### Which of the crystals that contain silver has the wanted density

The task is to find, among 15 crystals that contain silver, a crystal whose density is 9.704 g/cm³ within 0.400 g/cm³. Calculations with PET-OMat-S in UPET 0.3.1 treat one candidate after another. Each candidate's mean atomic mass is already available, as listed here.

| candidate | structure | mean atomic mass (u) |
|---|---|---|
| CaLi2Ag3 | P-3m1 | 63 |
| InAgAuPd | P3m1 | 132 |
| Cs4AgRhC4 | P-3m1 | 79 |
| AlCuAg | I4mm | 66 |
| Hf3Ag | Cu3Au type | 161 |
| Ag2BrCl | R-3m | 83 |
| Cu2AgAuSn2 | I4mm | 112 |
| LuCo3Ag2 | P6/mmm | 95 |
| Ag2Pt2WMo3 | Pmm2 | 135 |
| GaAgHg2Se2S2 | Fmm2 | 100 |
| Mg6AgAu | P4/mmm | 56 |
| Ta3Ag | Cu3Au type | 163 |
| CdAgAsS3 | Cc | 65 |
| Ag6TeC | P-6m2 | 98 |
| Al5Cu4Ag3 | Cmm2 | 59 |

Within crystals that contain silver, earlier results link a higher mean atomic mass to a higher density in most cases. This points the search to the next candidate.

Starting with Mg6AgAu, we obtain a density of 4.718 g/cm³. The result is below the target. We turn to GaAgHg2Se2S2, whose mean atomic mass is higher at 100 u, and obtain 6.317 g/cm³. To raise the result, we choose Ag2Pt2WMo3, whose mean atomic mass of 135 u is higher. The calculation gives 14.113 g/cm³. Based on a straight line through the last two values, the target lies at a mean atomic mass of approximately 115 u. The closest candidate not yet calculated is Cu2AgAuSn2, at 112 u, and its result is 9.889 g/cm³. Its value matches the target of 9.704 g/cm³ within the tolerance, so this is the crystal the search looked for.